This entry seeks, among 10 crystals of three elements, one with a band gap of 1.72 eV, within 0.20 eV. The band gap is calculated for one candidate at a time with PBEsol+D3(BJ) in GPAW. Structural relaxation preceded these calculations and was done with PBE.

Each candidate's mean atomic mass, known beforehand, is given in the following table.

```
candidate,structure,mean atomic mass (u)
CsCaBr3,cubic perovskite,82.5
Zn2AgAu,Heusler,108.9
Cs2HF,R-3m,71.5
KAuF4,I4/mcm,52.0
Al2BN3,Cmc2_1,17.8
SnSiO4,Cmmm,35.1
ZnCdSe2,R-3m,83.9
GaInN2,Cm,53.1
InCuSe2,I-42d,84.1
Cd2AsF,P-6m2,79.7
```

Among crystals of three elements, a higher mean atomic mass has mostly gone with a smaller band gap in earlier results, and the search uses this to choose.

The first candidate is Zn2AgAu, with a band gap of 0.00 eV.

With the result too low, ZnCdSe2 is chosen for its lower mean atomic mass of 83.9 u. It returns 0.00 eV.

The value is below the target. A candidate with a lower mean atomic mass, GaInN2 at 53.1 u, gives 0.33 eV.

Since the result falls short of the target, SnSiO4 follows, its mean atomic mass being lower at 35.1 u. The result is 1.76 eV.

This is the crystal the search was looking for, found after four runs.